The goal: among 11 crystals of two elements, find a minimum direct gap of 5.054 eV. Within 0.200 eV is fine. The minimum direct gap comes from r2SCAN+rVV10, run in VASP, candidate by candidate. Structures first, then these numbers. The structures were relaxed with rev-vdW-DF2.

Here's the mean atomic mass of each candidate. That part is known already.

| candidate | structure | mean atomic mass (u) |
|---|---|---|
| PbO | Pbcm | 111.6 |
| AsS | C2/c | 53.5 |
| MoSe3 | Pnma | 83.2 |
| WTe2 | P6_3/mmc | 146.3 |
| Sb2O3 | P2_1/c | 58.3 |
| GeSe | R3m | 75.8 |
| ZnCl2 | R-3m | 45.4 |
| GeC | P6_3/mmc | 42.3 |
| BN | Fmm2 | 12.4 |
| Sb2Se3 | Pnma | 96.1 |
| SiC | P6_3mc | 20.0 |

In crystals of two elements, earlier results link the two the other way round. A higher mean atomic mass mostly means a smaller minimum direct gap. We let that steer the choice.

For AsS, the minimum direct gap is 1.753 eV. That's our starting point.

The value is too low, so we move to a lower mean atomic mass. We take BN (12.4 u) and get 5.149 eV.

That is close enough to 5.054 eV. We are done after two runs.